Finding the right thickness of a film with (110) faces for a chosen density of states near the Fermi level in VFe (CsCl type)

For VFe (CsCl type), the aim is a density of states near the Fermi level of 1.060 states/eV per atom, within 0.010 states/eV per atom. The question is what thickness of a film with (110) faces gets there, and PBEsol calculations in VASP answer it. The calculations can only be run at a fixed set of settings: 4, 8, 12 and 16.1 Å.

A first calculation is made at 4 Å. It returns 0.927 states/eV per atom. With the first run at a limit of the range and its value too low, the remaining candidates all lie on one side. Trying 12 Å next gives 1.137 states/eV per atom. The runs at 4 Å and 12 Å enclose the target, so the search moves to 8 Å, between them, where the value is 1.063 states/eV per atom. With that, the target of 1.060 states/eV per atom is met within the tolerance after three runs.